This report follows a search among 10 crystals that contain gold. The target is a density of 10.2 g/cm³ within 0.3 g/cm³, and we calculate each candidate with PBE in SIESTA. The following table gives the known mean atomic mass for each candidate.

```
candidate,mean atomic mass (u)
Au4C3 (R-3m),117.7
AuW (CsCl type),190.4
Mg5Zn5Au2 (Pm),70.2
Au3As (Cu3Au type),166.5
Au2As2TeSe2S3 (Cm),92.6
Au2P3 (C2/m),97.4
Ag3Au (Cu3Au type),130.1
CuAuSn2 (R3),124.5
TlAuO2 (P6_3/mmc),108.3
AuS (rock salt),114.5
```

Earlier results for crystals that contain gold show that those with a higher mean atomic mass mostly have a higher density, and this guides the choice.

For Au2As2TeSe2S3, the first candidate, we get 5.5 g/cm³. Too low. We therefore turn to Ag3Au, whose mean atomic mass is higher at 130.1 u, and obtain 12.2 g/cm³. The linear estimate through the last two points is a mean atomic mass of 118.9 u. The nearest candidate still open is Au4C3, with 117.7 u. The result is 13.1 g/cm³. Against the rule of thumb, Au4C3 takes us further from the target. The mean atomic mass is clearly not all that counts, and we go on. We are above the target and move to a lower mean atomic mass: Au2P3, at 97.4 u, yields 8.2 g/cm³. A linear estimate from the last two results suggests a mean atomic mass of roughly 105.7 u. The closest remaining candidate is TlAuO2, with 108.3 u, whose calculation yielded 10.3 g/cm³. This is the crystal in question, and the search ends after five runs.